Which of 10 crystals that contain lanthanum has a density of states near the Fermi level of 0.49 states/eV per atom, within 0.01 states/eV per atom? The density of states near the Fermi level is calculated for one candidate at a time with RPBE in Quantum ESPRESSO 7.5. Structures had previously been relaxed with PBEsol. Each candidate's mean atomic mass, known in advance, is given below.

| candidate | mean atomic mass (u) |
|---|---|
| LaH2 (fluorite) | 47.0 |
| LaAl2Ge2 (P-3m1) | 67.6 |
| LaRu3Si2 (P6/mmm) | 83.0 |
| La2TiCoO6 (P4/mmm) | 48.1 |
| LaMnPS (P4/nmm) | 64.2 |
| LaCd2Ge2 (P-3m1) | 101.8 |
| LaZn3Si2 (P6/mmm) | 65.2 |
| LaO (rock salt) | 77.5 |
| LaIr3Si2 (P6/mmm) | 128.6 |
| La2HfCoO6 (P4/mmm) | 61.1 |

The choice is guided by earlier results for crystals that contain lanthanum, in which the density of states near the Fermi level is mostly higher where the mean atomic mass is higher.

The first calculation, of La2TiCoO6, yields 0.15 states/eV per atom. To raise the result, LaRu3Si2, with a higher mean atomic mass of 83.0 u, is calculated next: 0.91 states/eV per atom. From the last two results, a linear estimate gives a mean atomic mass of about 63.7 u. The closest candidate left is LaMnPS (64.2 u), which gives 0.48 states/eV per atom. LaMnPS meets the target of 0.49 states/eV per atom with 0.48 states/eV per atom, after three runs.